There are 13 crystals that contain tungsten to choose from. We want one whose density of states near the Fermi level is 0.72 states/eV per atom, within 0.02 states/eV per atom, and we calculate one candidate at a time with PBEsol in PySCF. The atomic positions and cell shapes had already been relaxed with PBE. The present calculations start from those structures.

Each candidate comes with a known mean atomic mass, as listed here.

```
candidate,structure,mean atomic mass (u)
NbW,Cmme,138.4
Ba2TiWO6,P4/mmm,60.2
HfWN2,P-6m2,97.6
WMo,Imma,139.9
TaW,CsCl type,182.4
W2MoSi6,C2/m,70.2
TaW,P2/m,182.4
WMoSb2,P-6m2,130.8
NbW,CsCl type,138.4
TaW2N3,P-6m2,98.4
TaW,Cmmm,182.4
WMo,Cmmm,139.9
W3Si4Ge2,Fmm2,89.9
```

We can make use of earlier results for crystals that contain tungsten. In those, the mean atomic mass and the density of states near the Fermi level mostly rise together, so a higher mean atomic mass points to a higher density of states near the Fermi level.

Our first calculation is for HfWN2. The density of states near the Fermi level is 0.29 states/eV per atom.

We are below the target, so the next crystal should have a higher mean atomic mass. TaW (CsCl type) fits, with 182.4 u, and gives 0.73 states/eV per atom.

The result lies within the tolerance, so we have found the crystal we wanted after two runs.